## Progress on matching a set work function among films that contain silicon

We set out to find which of 12 films that contain silicon has a work function of 3.0 eV, within 0.1 eV, calculating the work function with r2SCAN in the unnamed code for one candidate at a time.

The table below lists the mean nearest-neighbour distance of the candidates, taken from calculations carried out earlier.

\begin{tabular}{lrrr}
\hline
candidate & crystal structure & film & mean nearest-neighbour distance (Å) \\
\hline
IrSi(100) & – & 8 Å, Si at the surface & 2.3670 \\
LaNiSi(100) & I4\_1md & 6.3 Å & 2.5251 \\
Ba5LaAl4Si4(010) & – & 10 Å, La at the surface & 2.8620 \\
ThCu2Si2(100) & I4/mmm & 6.1 Å & 2.5018 \\
ThCoSi3(100) & I4mm & 10.3 Å & 2.4018 \\
RuSi(110) & CsCl type & 6.1 Å & 2.4854 \\
ZrPtSi2(100) & Pmn2\_1 & 8.1 Å & 2.5290 \\
Sc2Pt3Si2(010) & Pbam & 13.0 Å & 2.5332 \\
TiNbSi4(110) & F222 & 8.3 Å & 2.5103 \\
CoNiSiGe(001) & – & 9 Å, Co at the surface & 2.3093 \\
LaCoSi(100) & P4/nmm & 10.0 Å & 2.4596 \\
CoPtSi2(010) & Pmc2\_1 & 5.9 Å & 2.2609 \\
\hline
\end{tabular}

Earlier results for films that contain silicon show that those with a larger mean nearest-neighbour distance mostly have a smaller work function, and this was used to guide the choice of candidates.

We began with TiNbSi4(110) and obtained a work function of 4.1 eV.

That was higher than wanted, so the search continued with Sc2Pt3Si2(010), which has a larger mean nearest-neighbour distance at 2.5332 Å. Its result was 3.6 eV.

With the value above the target, we moved to Ba5LaAl4Si4(010), whose mean nearest-neighbour distance of 2.8620 Å is larger, and found 3.0 eV.

The search therefore stopped with this crystal as the one being looked for.